Among 8 crystals that contain palladium, we seek one whose longitudinal speed of sound is 5.05 km/s, to within 0.06 km/s. Each candidate is calculated in turn with MACE-MPA-0, using MACE 0.3.16.

We begin from the values of volume per atom found in earlier calculations, which are given for each candidate in the table.

| candidate | structure | volume per atom (Å³) |
|---|---|---|
| AlPd3 | Cu3Au type | 15.05 |
| Fe4NiPd2Pt | C2/m | 13.44 |
| HfPd | CsCl type | 18.41 |
| FeCoPd | P3m1 | 13.09 |
| NiAu2PdSi4 | Pm | 15.13 |
| PdSe2 | Pa-3 | 20.42 |
| Fe4PdRu | Cmmm | 13.21 |
| Co2PdB | Pnma | 10.57 |

For crystals that contain palladium, earlier results indicate that the longitudinal speed of sound is mostly lower where the volume per atom is larger. The choice of candidate is guided accordingly. Starting with Fe4PdRu, we obtain 5.27 km/s. As the result is too high, we proceed to Fe4NiPd2Pt, whose volume per atom of 13.44 Å³ is larger. The calculation gives 5.07 km/s. For Fe4NiPd2Pt we obtain 5.07 km/s, which satisfies the condition. This concludes the search after two runs.